Target: a pressure of 3.87 GPa for PtS (P4_2/mmc), within 0.30 GPa. To get there, the uniaxial strain along z is changed and each run is calculated in the unnamed plane-wave code with PBEsol. Calculations are limited to -3, -2.4, -1.8, -1.2 and -0.6 %.

First run at -0.6 %: 1.23 GPa.
Stretching a crystal lowers the pressure in it. With the value too low, that points to -1.8 % as the next setting. Result: 3.83 GPa.
This meets the target of 3.87 GPa. Search ends.